Target: a volume per atom of 14.854 Å³ ± 0.007 Å³ for Ti2V2PdSi3 (Pm), by adjusting the strain along [001] under uniaxial stress. Calculations: PBE, Quantum ESPRESSO 7.5. Runs are only possible at the settings -1, 0, +1 and +2 %.

The first run, at +1 %, gives 14.811 Å³. The value so far is too low. Since stretching a crystal usually gives it more volume, the next setting is +2 %, which gives 14.858 Å³. This meets the target of 14.854 Å³ within tolerance, and the search ends after two runs in total.